For AlP (wurtzite), the goal is a minimum direct gap of 2.05 eV within 0.01 eV, and the thickness of a film with (10-10) faces that gives it is sought through LDA calculations in GPAW. Only the settings 6.7, 10, 13.4 and 16.7 Å were available for the runs.

A first run is made at 10 Å and gives 1.83 eV. The result lies below the target. To find out which way to move, the next run is made at 6.7 Å, which gives 2.05 eV. Here the target of 2.05 eV is met within the tolerance, after two runs in total.